Candidates from crystals that contain bismuth with a required band gap

This search goes through 14 crystals that contain bismuth to find one with a band gap of 1.764 eV within 0.100 eV. The calculations use r2SCAN in VASP, one crystal at a time. The crystal structures used here had been relaxed beforehand with PBEsol. The mean atomic mass of each candidate is already known and is listed in the following table.

| candidate | mean atomic mass (u) |
|---|---|
| KSn2BiO6 (P4/mmm) | 58.1 |
| Ca2NbBiO6 (P4/mmm) | 47.8 |
| LaIn2BiO6 (P-3m1) | 67.4 |
| In4BiAsP2 (P1) | 100.6 |
| AlBiS3 (R3c) | 66.4 |
| AlIn5Bi6 (P-4m2) | 154.6 |
| AgBiS2 (R-3m) | 95.2 |
| K2NbBiO6 (Fm-3m) | 47.6 |
| K2BiSbF12 (Cmmm) | 39.8 |
| BaSrBi5Sb (P4/mmm) | 174.0 |
| Ge2Bi2Te4Se (Cm) | 128.1 |
| BaBiO3 (Fm-3m) | 78.9 |
| ScAlBi2O6 (C2/m) | 58.6 |
| CdNiBi8 (C222) | 184.3 |

Since earlier results for crystals that contain bismuth show that a higher mean atomic mass mostly goes with a smaller band gap, the mean atomic mass serves as a guide in this search.

The search begins with BaSrBi5Sb. Its calculated band gap is 0.000 eV. To bring the value up, we go to a lower mean atomic mass. The candidate In4BiAsP2, at 100.6 u, gives 0.000 eV. The result lies below the target. We therefore move to a lower mean atomic mass and calculate K2BiSbF12 (39.8 u), which yields 3.735 eV. From a linear estimate through the last two results, the target lies near a mean atomic mass of 71.9 u. The closest remaining candidate is LaIn2BiO6, at 67.4 u, which gives 1.833 eV. It matches the target of 1.764 eV within the tolerance, and the search stops after four runs.